Picking one of the crystals that contain aluminium by its elastic constant C44

The question: which of 11 crystals that contain aluminium has an elastic constant C44 of 49.72 GPa, within 4.00 GPa? The elastic constant C44 is calculated with PET-OMat-S in UPET, one candidate at a time. The volume per atom of every candidate is known from earlier calculations. Here they are.

| candidate | structure | volume per atom (Å³) |
|---|---|---|
| Y3Al2GaN6 | P3m1 | 14.640 |
| Hf3Al2W3C4 | P-3m1 | 13.673 |
| Al6Co2RhIr3 | P-3m1 | 13.060 |
| ZnAlSbSe | R3m | 27.099 |
| Al10CuW | R-3 | 15.694 |
| MgMn6AlGa2As3 | P-6m2 | 14.342 |
| TiTaAl2 | I4/mmm | 16.409 |
| Al6SbP5 | P3m1 | 22.190 |
| Y4AlInN6 | P3m1 | 16.654 |
| Al5P2N3 | R-3m | 11.166 |
| Mg2AlCuS4 | I-42m | 20.809 |

We know something from earlier results. In crystals that contain aluminium, the elastic constant C44 is mostly lower when the volume per atom is larger. The search uses this.

First candidate: Al5P2N3, with an elastic constant C44 of 106.27 GPa. The last result is too high. So the next candidate has a larger volume per atom: TiTaAl2, at 16.409 Å³. It gives 124.99 GPa. The rule of thumb does not hold for TiTaAl2. Its result moved away from the target. Clearly, the volume per atom is not the only factor. We are above the target. We pick a crystal with a larger volume per atom. That is Al6SbP5, with 22.190 Å³, and it gives 35.09 GPa. The linear estimate from the last two results is a volume per atom of about 21.249 Å³. Among the remaining candidates, Mg2AlCuS4 is nearest, with 20.809 Å³. The result is 33.00 GPa. This goes against the rule of thumb: Mg2AlCuS4 lies further from the target. The volume per atom alone does not decide the outcome. We go on. We are below the target. We pick a crystal with a smaller volume per atom. That is Y4AlInN6, with 16.654 Å³, and it gives 48.65 GPa. This is the crystal we wanted. No further candidates are needed.